At which biaxial strain in the (0001) plane would the mean nearest-neighbour distance of In6As5P (P3m1) come to 2.5970 Å, within 0.0020 Å? This was determined by r2SCAN+D3(BJ)-ATM calculations in the unnamed plane-wave code. The workflow allowed runs at -2.4, -1.2, 0, +1.2 and +2.4 % and at no other settings.

The search began at 0 %, which gave 2.6117 Å.

At this point the result was too high. It is known that stretching a crystal usually moves its atoms apart. The search therefore moved to -2.4 %, which gave 2.5820 Å.

Following a straight line through the last two points, the target was expected at about -1.2 %. The next run, at -1.2 %, gave 2.5964 Å.

This value was accepted as within the tolerance, which ended the search.